At what share of Sc replaced by Al does the shear modulus of Sc3BiO6 (R3) reach 72 GPa, within 2 GPa? This is determined by calculations with PBEsol in VASP. Runs may be made at 0, 33.3, 66.7 and 100 %. No other settings are possible.

The search begins at 33.3 %, with a result of 77 GPa. The result exceeds the target. To find which way to go, a further run is made at 0 %, which gives 68 GPa. Result: no setting found. The target (72 GPa) lies between the values from 0 % and 33.3 %, two neighbouring settings, and both miss the tolerance. The closest value is 68 GPa, from 0 %. A linear estimate between them gives about 15 %.